Which of these 14 crystals of space group R3m has a minimum direct gap of 2.053 eV, within 0.100 eV? The minimum direct gap is calculated with PBEsol in GPAW, one candidate at a time. Earlier calculations give the formation energy of each candidate, listed below.

```
candidate,formation energy (eV/atom)
CsLuBr2Cl2,-2.005
LiAlS2,-1.138
LaTlAsCl,-1.256
GeSnTeS,-0.266
HfSi2N4,-1.035
Y2Ni2SiTe,-0.853
TaCu3Te3Se,-0.290
SrZr2PbO6,-2.943
MgInAsSe,-0.652
Hf2CoAuSn2,-0.595
MgGeSeS,-0.776
Al2Ga2InAs5,-0.319
MgHgS2,-0.816
Rb2Li2AsBr,-0.686
```

For crystals of space group R3m, earlier results point to a rule: a higher formation energy usually means a smaller minimum direct gap. That guides the choice of candidates.

First up is MgInAsSe. Its minimum direct gap comes out at 0.549 eV.

Since that is too low, we pick LaTlAsCl, whose formation energy is lower at −1.256 eV/atom. Its result is 2.080 eV.

That fits, so the search stops with this crystal.